Here we search among 10 films with (010) faces for one with an ionisation energy of 7.0 eV, within 0.1 eV. Each candidate is calculated in turn with HSE06@PBE in GPAW 26.7.0. We took the crystal structures as relaxed beforehand with PBE. For each candidate, the band gap is available from previous calculations and is listed below.

```
candidate            crystal structure                   film  band gap (eV)
NaAlO2(010)                     Pna2_1                  7.1 Å            4.6
Al4As3P(010)                        Cm                  4.0 Å            2.7
YAl3N4(010)                         Cm                  8.2 Å            3.0
Al2GaAs2P(010)                      Cm                 10.0 Å            1.6
Zr2WO6(010)                          –  8 Å, W at the surface            2.7
ZnSb(010)                         Pbca                 11.7 Å            0.8
Al3Ga2Sb5(010)                      Cm                  4.4 Å            1.8
AlGaSe3(010)                        Cc                 10.3 Å            2.6
AlGa5As6(010)                       Cm                  6.1 Å            0.9
Zn2Cd2Hg2Te3S3(010)                  –  9 Å, S at the surface            1.2
```

Earlier results for films with (010) faces show that those with a larger band gap mostly have a higher ionisation energy, and we use this to guide the choice.

For the first candidate, Al3Ga2Sb5(010), the calculation gives 5.3 eV. That is too low, so next comes a crystal with a larger band gap: NaAlO2(010), whose band gap is 4.6 eV. It gives 7.0 eV. So this is the crystal in question, and no further candidates need to be checked.